At which strain along [11-20] under uniaxial stress does the volume per atom of NbSn3Se8 (P-6m2) reach 23.116 Å³, within 0.030 Å³? We answer this with PBE+D3(BJ) calculations in the unnamed plane-wave code. We can only run the calculation at the following settings: -2.4, -1.2, 0, +1.2 and +2.4 %.

Our first calculation is at 0 %. It gives 23.372 Å³. So far the result is too high. We know that stretching a crystal usually gives it more volume, and this tells us which side to move to. The next setting is -2.4 %, and it gives 23.119 Å³. That is within the tolerance, and the search ends here.